### Looking through crystals of space group R3m for a given minimum direct gap

Among 12 crystals of space group R3m, which one reaches a minimum direct gap of 0.70 eV, to within 0.08 eV? Candidates are calculated one by one with r2SCAN in the unnamed code. The mean nearest-neighbour distance of each candidate is known from earlier calculations and is listed below.

| candidate | mean nearest-neighbour distance (Å) |
|---|---|
| In5AsP4 | 2.5644 |
| Al2GaIn2N5 | 1.9462 |
| GaN | 1.9468 |
| MgZn3SeS3 | 2.3729 |
| AgCSN | 1.5445 |
| ZnGaIn3CdO8 | 2.0613 |
| B7Sb2As2P3 | 2.0358 |
| Hf4SeS7 | 2.5592 |
| Ga3B2P5 | 2.1367 |
| YSc2In2N5 | 2.3002 |
| MoTeS | 2.5264 |
| RbKNb2O6 | 2.0658 |

The choice is guided by earlier results for crystals of space group R3m. In these, crystals with a larger mean nearest-neighbour distance mostly have a smaller minimum direct gap.

The calculation for MgZn3SeS3, the first candidate, gives 2.62 eV. The result is above the target. I turn to a crystal with a larger mean nearest-neighbour distance, In5AsP4 (2.5644 Å), which gives 0.71 eV. With this, the crystal that meets the target of 0.70 eV is found, and the search ends.